Task: find the strain along [001] under uniaxial stress at which the density of Fe5Co4Ni3Pt2 (P4mm) reaches 11.165 g/cm³, within 0.005 g/cm³. Calculations with EAM in LAMMPS 22 Jul 2025 answer this. The available settings are -3, -1.5, 0, +1.5 and +3 %, and nothing in between can be run.

The first run, at −3 %, gives 11.218 g/cm³.

Current value: too high. It is known that stretching a crystal usually lowers its density. Accordingly, −1.5 % comes next and gives 11.188 g/cm³.

Drawing a straight line through the last two results puts the target at about −0.3 %. The run at 0 %, the nearest setting, gives 11.162 g/cm³.

Here the search ends, since the result is within the tolerance.